Looking through sheets that contain iodine for a wanted electron affinity

Search over 12 sheets that contain iodine for an electron affinity of 4.719 eV, to within 0.100 eV. Calculations: LDA in SIESTA, one crystal at a time. Table of mean nearest-neighbour distances for the candidates, taken from earlier calculations:

```
candidate                 form  mean nearest-neighbour distance (Å)
MgI2                  2 layers                               2.9011
ZrIN                  2 layers                               2.3927
YIO                   3 layers                               2.5772
CdI2       parallel, I over Cd                               2.9545
KI                single layer                               3.3732
PbI2                  4 layers                               3.1987
HfIN              single layer                               2.4157
InI               single layer                               3.1612
RbI               single layer                               3.5197
CuI               single layer                               2.5848
LiIO4             single layer                               1.8539
MgIBr             single layer                               2.7504
```

Earlier results for sheets that contain iodine show that those with a larger mean nearest-neighbour distance mostly have a smaller electron affinity. Used this to choose the next candidate. For CdI2, taken first, the calculated electron affinity is 4.162 eV. Too low, so next a crystal with a smaller mean nearest-neighbour distance: MgIBr (mean nearest-neighbour distance 2.7504 Å), which gives 2.425 eV. This went the wrong way. MgIBr does not follow the rule, so there is more to it than the mean nearest-neighbour distance. Search continues. Result below target. Next candidate LiIO4, whose mean nearest-neighbour distance of 1.8539 Å is smaller. It gives 6.516 eV. From a linear estimate the target should lie at a mean nearest-neighbour distance of about 2.2477 Å. The nearest candidate still untried is ZrIN, at 2.3927 Å, which gives 4.658 eV. This is the crystal sought (target 4.719 eV). Search stopped after four runs.